**Finding a wanted minimum direct gap among crystals of three elements**

Which of 12 crystals of three elements has a minimum direct gap of 2.17 eV, within 0.10 eV? We calculate the minimum direct gap one candidate at a time with LDA in Quantum ESPRESSO. Before these calculations, all structures had been relaxed with r2SCAN.

For every candidate, the mean atomic mass is already known and listed here.

```
candidate  structure  mean atomic mass (u)
Y2In3N5         Immm                    59
Cd4Te3Se       I-42m                   114
AlCuO2      P6_3/mmc                    31
SnSiO4          Cmmm                    35
ScTaO4         I-4m2                    48
InBN2          P-4m2                    38
Sc4InN5         R-3m                    36
Sc5InN6         P2/m                    35
ZnHgS2        P6_3mc                    83
Sr2TiO4       I4/mmm                    41
Li2HCl          R-3m                    13
V2Zn3O8         Cmce                    33
```

For crystals of three elements, earlier results suggest a simple guide: a higher mean atomic mass usually comes with a smaller minimum direct gap. The first candidate is AlCuO2, with a minimum direct gap of 2.49 eV. We need to come down, so we try a higher mean atomic mass: InBN2 at 38 u, which gives 0.80 eV. From a straight line through the last two points, the target should sit at a mean atomic mass of about 32 u. V2Zn3O8, at 33 u, is the closest one left and gives 2.74 eV. That is too high, so the next candidate should have a higher mean atomic mass: Sc4InN5, with 36 u. It gives 1.29 eV. Too low. We move to SnSiO4, whose mean atomic mass is lower at 35 u, and get 2.16 eV. That lies close enough to 2.17 eV, so this is the crystal the search was meant to find.